Young's modulus as a selection criterion for crystals that contain tantalum

Calculations with PET-OMAD-S in UPET 0.3.1 are carried out on 10 crystals that contain tantalum, one at a time, to find one with a Young's modulus of 51 GPa, within 10 GPa. For all candidates, the formation energy has already been calculated. The values are collected below.

| candidate | formation energy (eV/atom) |
|---|---|
| HfTaWC3 (I4mm) | -0.5147 |
| TaAgW3 (Cm) | 0.2950 |
| TaVWC3 (P3m1) | -0.3342 |
| TaNb4CN4 (Amm2) | -1.1569 |
| TaMo3 (Cmmm) | -0.0485 |
| TaCu3Te4 (P-43m) | -0.1968 |
| Zr3Ta2Nb2N7 (R3m) | -1.4990 |
| Ta2AsP (Imm2) | -0.8093 |
| Ta2NbCN2 (P3m1) | -1.0335 |
| ZrTaMoSi6 (P2) | -0.5755 |

Previous calculations on crystals that contain tantalum show a tendency for the Young's modulus to be lower when the formation energy is higher. This tendency informs the choice of the next candidate. Zr3Ta2Nb2N7 is taken as the first candidate. The calculated Young's modulus is 333 GPa. As the result is too high, a candidate with a higher formation energy is taken next. For TaCu3Te4 (-0.1968 eV/atom), the calculation gives 47 GPa. This crystal is therefore the one sought, and the search ends after two runs.